To pin down the pressure at which H2C5S2BrN2 (P2_1/c) had a volume per atom of 13.466 Å³, within 0.100 Å³, a series of rVV10 runs was made in VASP 6.6.1. Only a fixed set of settings was available for the simulations: 0, 1, 2, 3 and 4 GPa.

At 0 GPa, the starting point, the result was 14.812 Å³.

The value so far was too high. Since pressure lowers the volume per atom, the next run used 1 GPa, which gave 13.985 Å³.

The last two runs, joined by a straight line, pointed to roughly 1.6 GPa. At 2 GPa, the closest setting on offer, the result was 13.441 Å³.

This result fell within the tolerance, so no further runs were needed. In all, the search took three runs.

Each run mentioned above is listed here in the order in which it was done.

| pressure (GPa) | volume per atom (Å³) |
|---|---|
| 0 | 14.812 |
| 1 | 13.985 |
| 2 | 13.441 |